Screening crystals of 5 elements for a target volume per atom

Which of 11 crystals of 5 elements has a volume per atom of 26.944 Å³, within 0.200 Å³? The volume per atom is calculated with HSE06 in the unnamed code, one candidate at a time. The mean atomic mass of each candidate is already known:

```
candidate       structure  mean atomic mass (u)
ZnAlGaSiAs4           I-4                  61.2
Ga2CuAgTeSe3           P1                  84.4
CdCu2SnSe3S            Cm                  78.4
CdAg2GeSe2S2         Fmm2                  77.9
CdAgAuSiS4            I-4                  71.7
AlGa2Cd3Bi3Te3         Cm                 126.1
Zn3In3As2PTe3          Cm                  92.0
MgCuAgSiSe4           I-4                  67.5
Li2SeC2SN2             P1                  22.1
Ba2Fe2Se2Cl2O      I4/mmm                  70.1
Y4Cu4SeS3O4          I4mm                  53.1
```

Earlier results for crystals of 5 elements show that those with a higher mean atomic mass mostly have a larger volume per atom. This guides the choice of candidates. CdAgAuSiS4 comes first and gives 22.231 Å³. Below the target. Next is Zn3In3As2PTe3, whose mean atomic mass is higher at 92.0 u, with a result of 28.273 Å³. From the last two results, a linear estimate puts the target near a mean atomic mass of 87.5 u. The next candidate is therefore Ga2CuAgTeSe3, with 84.4 u. It gives 24.958 Å³. No crystal was found. Judging by the results and the search rule, the mean atomic mass should lie between 84.4 u and 92.0 u, yet every remaining candidate falls outside this interval. Closest was Zn3In3As2PTe3, with 28.273 Å³.